**Finding a crystal with a chosen density among crystals of space group I4mm**

Calculations with SevenNet-0 in SevenNet are used to find, among 10 crystals of space group I4mm, one whose density is 8.190 g/cm³ within 0.100 g/cm³. Candidates are taken one at a time.

The search is guided by the mean atomic mass, known for all candidates and given below.

```
candidate	mean atomic mass (u)
K2La2Zr3SnO12	47
Zr2HfSnPb4O12	75
CaLaAlO4	39
HfTa2Nb2N5	80
BaLaAlO4	52
Nb3RuCN2	60
Zr3HfPb4O12	74
SrLaAlO4	45
LaMgScO4	39
CoNiRuSi6	43
```

For crystals of space group I4mm, previous results indicate that the mean atomic mass and the density tend to rise together, a higher mean atomic mass mostly accompanying a higher density. The next candidate is chosen with this in mind.

1. The search starts with SrLaAlO4, which gives 5.822 g/cm³.
2. Too low, so the search moves to a higher mean atomic mass. Nb3RuCN2, at 60 u, yields 8.239 g/cm³.

The search therefore ends here, after two runs, with this crystal as the answer.